At which biaxial strain in the (0001) plane does the mean nearest-neighbour distance of NaBeSb (P6_3/mmc) reach 2.6667 Å, within 0.0020 Å? Calculations with SevenNet-0+D3(BJ) in SevenNet 0.13.0 answer this. Values are available at -2.4, -1.6, -0.8 and 0 %. Other settings have no entries.

At 0 %, the first run gives 2.6801 Å.

Because stretching a crystal usually moves its atoms apart, a value that is too high calls for a move to -0.8 %. The run with -0.8 % gives 2.6670 Å.

This is within the tolerance. The search ends here.